The aim is to find which of 14 crystals of space group P4/mmm has a longitudinal speed of sound of 7.0 km/s, to within 0.1 km/s. The longitudinal speed of sound is calculated for one candidate at a time with r2SCAN in the unnamed plane-wave code. Each candidate's volume per atom is already known from earlier work and is given in the table below.

| candidate | volume per atom (Å³) |
|---|---|
| TiNbAl2 | 16.401 |
| BaSrPCl | 31.713 |
| Sc3GaN4 | 10.962 |
| BaSrSbCl | 37.179 |
| Ba2ZrSnO6 | 14.491 |
| Ti2AlCu | 14.952 |
| Al2CuRu | 13.120 |
| BaSrAsCl | 33.019 |
| RbKBr2 | 33.301 |
| CaMgHf2P4 | 19.315 |
| ZnPt | 14.152 |
| Ta3NbC4 | 11.140 |
| Ru2SiGe | 13.002 |
| TiTaAl2 | 16.328 |

Earlier results for crystals of space group P4/mmm show that those with a larger volume per atom mostly have a lower longitudinal speed of sound, which guides the choice of candidate.

The first calculation, for TiTaAl2, gives a longitudinal speed of sound of 5.9 km/s. Since this lies below the target, the next candidate is Sc3GaN4, with a smaller volume per atom of 10.962 Å³. It gives 9.2 km/s. The last two results, joined by a straight line, reach the target at a volume per atom of approximately 14.539 Å³. The next candidate is therefore Ba2ZrSnO6 (14.491 Å³), giving 6.7 km/s. On a linear estimate, the target corresponds to a volume per atom near 14.068 Å³. Among the remaining crystals ZnPt is closest, at 14.152 Å³, and its result is 4.4 km/s. For ZnPt the result moves away from the target, which shows that the volume per atom does not decide everything. As the result is too low, the search moves to a smaller volume per atom, choosing Ta3NbC4 (11.140 Å³). This gives 7.0 km/s. With this result the crystal sought has been found, and the search ends.